Choosing biaxial strain in the (001) plane to set the volume per atom of SiGe (Cm)

The aim is to find the biaxial strain in the (001) plane at which SiGe (Cm) has a volume per atom of 23.2 Å³, to within 0.1 Å³. I use PBE in GPAW 26.7.0. Available settings: 0, +1, +2 and +3 %. Calculations at other settings are not possible.

At +2 %, the result is 22.8 Å³. Result so far: too low. It is known that stretching a crystal usually gives it more volume, which points to +3 %. That run gives 23.2 Å³. This meets the target within the tolerance, which ends the search after two runs.